This exercise finds the strain along [111] under uniaxial stress giving BeTe (zinc blende) a Poisson's ratio of 0.228, within 0.001. All runs are PBEsol calculations in Quantum ESPRESSO 7.5. The choice of settings is limited to -1, -0.5, 0, +0.5 and +1 %.

The search begins at +1 %, with a result of 0.220. The first result, taken at an end of the range, was too low. This leaves only one direction open. Running with 0 % gives 0.224. A straight line through the last two runs reaches the target at about -1.00 %. The nearest available setting is -1 %, which gives 0.228. The value is close enough to the target, so the search ends after three runs.